The aim here is to find the biaxial strain in the (0001) plane at which ZnO (wurtzite) has a mean nearest-neighbour distance of 1.968 Å, within 0.001 Å, using r2SCAN calculations in VASP. The permitted settings are fixed at -1, 0, +1 and +2 %, and no other values can be requested.

The search begins with a run at 0 %. The result is 1.974 Å. Because stretching a crystal usually moves its atoms apart and the current value is too high, the workflow selects −1 % as the next setting. It returns 1.968 Å. This lies within the tolerance, so the search ends.